The aim is to find, among 8 films with (10-10) faces, one with an ionisation energy of 5.10 eV within 0.07 eV. Candidates are calculated one at a time with HSE06 in the unnamed plane-wave code. The structures used were those relaxed previously with r2SCAN, a separate method.

The band gap of every candidate is known from previous calculations and is tabulated as follows.

| candidate | crystal structure | film | band gap (eV) |
|---|---|---|---|
| In6SbAs2P3(10-10) | P31m | 19.5 Å | 1.1 |
| Ge(10-10) | P6_3/mmc | 13.9 Å, H-capped | 1.2 |
| ThNa2F6(10-10) | P-62m | 5.2 Å | 8.1 |
| GaIn5N6(10-10) | P31m | 15.6 Å | 1.2 |
| Sc2InN3(10-10) | P-3m1 | 8.4 Å | 0.8 |
| CdCN2(10-10) | R-3m | 6.1 Å | 1.6 |
| MoBiF6(10-10) | R-3 | 4.9 Å | 3.2 |
| AlP(10-10) | wurtzite | 13.4 Å | 2.5 |

The choice is guided by earlier results for films with (10-10) faces: in these, a larger band gap mostly accompanies a higher ionisation energy.

1. For the first candidate, GaIn5N6(10-10), the ionisation energy is found to be 5.68 eV.
2. The result exceeds the target, so the search turns to a smaller band gap. With Sc2InN3(10-10), whose band gap is 0.8 eV, the value is 4.01 eV.
3. The result falls short of the target, so the search turns to a larger band gap. With In6SbAs2P3(10-10), whose band gap is 1.1 eV, the value is 5.15 eV.

With the target at 5.10 eV, this result is close enough, and the search concludes with this crystal.